# Locating a chosen change in volume per atom among niobium-doped crystals that contain sulfur

Calculations with SevenNet-l3i5+D3(BJ), carried out in SevenNet 0.13.0 for one candidate after another, are used to find which of 9 niobium-doped crystals that contain sulfur has a change in volume per atom of 0.6 % within 0.1 %. Each candidate has a distance to the site's neighbours known from earlier calculations. These values appear in the following table.

| candidate | crystal structure | defect | mean distance to neighbours (Å) |
|---|---|---|---|
| HfSnSeS3 | P3m1 | Nb-doped, cell of 24 atoms | 2.566 |
| TiS2 | I4_1/amd | Nb-doped, cell of 24 atoms | 2.457 |
| ZnS | P6_3mc | Nb-doped, cell of 32 atoms | 2.410 |
| WMoSe2S2 | P3m1 | Nb-doped, cell of 24 atoms | 2.508 |
| PtSnS4 | P2/m | Nb-doped, cell of 24 atoms | 2.473 |
| WMo3S8 | Imm2 | Nb-doped, cell of 24 atoms | 2.443 |
| Hf2TeSeS2 | Pm | Nb-doped, cell of 24 atoms | 2.648 |
| Sn2Se3S | P3m1 | Nb-doped, cell of 24 atoms | 2.622 |
| Hf2Se3S | P3m1 | Nb-doped, cell of 24 atoms | 2.577 |

In the search that follows, one guide is the trend seen earlier for niobium-doped crystals that contain sulfur: where the distance to the site's neighbours is larger, the change in volume per atom is mostly smaller.

The first candidate is Nb-doped Sn2Se3S, whose change in volume per atom comes out at −1.7 %. Since the value falls short of the target, the search moves to Nb-doped TiS2, whose distance to the site's neighbours of 2.457 Å is smaller. Its result is −0.2 %. Below the target as it is, this result calls for a crystal with a smaller distance to the site's neighbours. The choice falls on Nb-doped ZnS, with 2.410 Å, which gives 1.4 %. Fitting a straight line to the last two results gives about 2.433 Å as the distance to the site's neighbours for the target. With 2.443 Å, Nb-doped WMo3S8 is the nearest candidate left, and it comes out at 0.5 %. Here the target of 0.6 % is met, and the crystal in question has been found after four runs.